At what biaxial strain in the (0001) plane does the density of Si3Ge (R3m) reach 3.117 g/cm³, to within 0.007 g/cm³? We answer this with PBEsol calculations in VASP 6.6.1. Since calculations could be done at -1.5, -0.75, 0, +0.75 and +1.5 % only, the question must be answered among these values.

The search opens with a run at 0 %, which gives 3.155 g/cm³.

At present the result is too high. We know that stretching a crystal usually lowers its density, and this points towards +1.5 %. That setting gives 3.082 g/cm³.

The linear estimate from the last two runs is about +0.78 %. The nearest setting we can use is +0.75 %, giving 3.119 g/cm³.

Since this is within the tolerance of the target value, the search is complete after three runs.